Target for this search: a lattice parameter c of 5.670 Å for AlAg2BS4 (I-4), within 0.030 Å, set by choosing the share of Ag replaced by Na. The runs are done with r2SCAN in VASP. The available settings are 0, 25, 50, 75 and 100 %, and runs at settings in between are not possible.

At 0 %, the first result is 5.582 Å. Too low at the extreme setting means the remaining settings are all on one side. The next run uses 50 % and returns 5.768 Å. From the last two runs, a straight line puts the target at about 24 %. Closest to that is 25 %, with a result of 5.667 Å. The search is complete after three runs, since the value meets the tolerance.